# Which of the crystals that contain iron has the wanted net spin moment per atom

The task is to find, among 13 crystals that contain iron, a crystal whose net spin moment per atom is 0.953 μB within 0.050 μB. Calculations with vdW-DF-cx in SIESTA 5.4.2 treat one candidate after another. Before these calculations, the crystal structures had been relaxed with PBEsol. Previous calculations supply the following values of density of states near the Fermi level:

| candidate | structure | DOS within 0.2 eV of the Fermi level (states/eV per atom) |
|---|---|---|
| FeCoNiPd | Pmm2 | 1.04 |
| Fe6AgPt | P4/mmm | 1.04 |
| FeNiB | Ima2 | 0.79 |
| La2AlFeO6 | R-3 | 0.60 |
| TiFeCoNi | Pmm2 | 0.93 |
| FeCo2Pd | P4/mmm | 0.92 |
| GaFe2Sb | Pmn2_1 | 0.63 |
| MnFeCo2Ni4 | Pmm2 | 1.02 |
| Fe5CoNi2 | Cmm2 | 1.05 |
| FeCo2Pt | P4/mmm | 1.05 |
| Fe2CoNi | R-3m | 1.41 |
| Mn2FeNi3 | Pmmm | 1.25 |
| HfFeCoNi | Pmm2 | 0.94 |

For crystals that contain iron, previous calculations show a trend: the density of states near the Fermi level and the net spin moment per atom mostly rise together. A higher density of states near the Fermi level therefore suggests a larger net spin moment per atom.

1. First comes Mn2FeNi3, whose net spin moment per atom is 1.040 μB.
2. The result is above the target. We turn to Fe5CoNi2, whose density of states near the Fermi level is lower at 1.05 states/eV per atom, and obtain 1.828 μB.
3. The calculation for Fe5CoNi2 moved away from the target. The density of states near the Fermi level is therefore not the only guide, but the search goes on. Since the value exceeds the target, GaFe2Sb follows, with a lower density of states near the Fermi level of 0.63 states/eV per atom. It yields 0.922 μB.

With a value this close to the target of 0.953 μB, this crystal is the answer, found after three runs.